Y2ScInN4 (P2/m): the biaxial strain in the (010) plane needed for a target minimum optical phonon frequency

This search finds the biaxial strain in the (010) plane that gives Y2ScInN4 (P2/m) a minimum optical phonon frequency of 114.69 cm⁻¹, within 0.60 cm⁻¹. Each run is a PBEsol calculation in Quantum ESPRESSO 7.5. Only the settings -1.5, -1, -0.5 and 0 % can be computed.

At 0 %, the first run yields 102.13 cm⁻¹. The opening run, at an extreme setting, gave too low a value. That leaves settings on a single side. Next is -1 %, with a result of 111.19 cm⁻¹. The linear estimate from the last two runs is about -1.39 %. The closest setting available is -1.5 %, which gives 114.87 cm⁻¹. The result lies close enough to 114.69 cm⁻¹, within the tolerance, and the search is complete.